# Which of the crystals that contain lanthanum meets the maximum zone-centre phonon frequency without LO shift requirement

We search 14 crystals that contain lanthanum for a maximum zone-centre phonon frequency without LO shift of 341.01 cm⁻¹ within 20.00 cm⁻¹, running SevenNet-l3i5 in SevenNet on one candidate after another.

The table below lists the volume per atom of each candidate from earlier calculations.

```
candidate,volume per atom (Å³)
La2TiSnO6 (R-3),14.6
La4Te3N2 (Pnnm),30.6
LaCeTa2S2 (P4mm),24.0
LaAlNiSb (Pmn2_1),22.5
La2NiSiO6 (P-1),11.4
LaAl2BiO6 (P4/mmm),11.0
LaAl2SbO6 (I-42m),10.9
RbLaSn2S6 (P4/mmm),25.5
La2AlBiO6 (P4/mmm),14.4
La2AlGaO6 (I4/m),11.6
La2LuAlO6 (Cm),14.8
LaCo2C2 (I4/mmm),12.5
La3Al2RuO9 (P4/mmm),11.7
La2AlRuO6 (R-3),12.0
```

Earlier results show a trend within crystals that contain lanthanum. A larger volume per atom mostly comes with a lower maximum zone-centre phonon frequency without LO shift, which points to the next candidate.

Starting with LaCo2C2, we obtain 523.65 cm⁻¹. To bring the value down, we pick a crystal with a larger volume per atom, LaAlNiSb at 22.5 Å³. It gives 331.75 cm⁻¹. That result matches the target within the tolerance, and this crystal is the one the search looks for.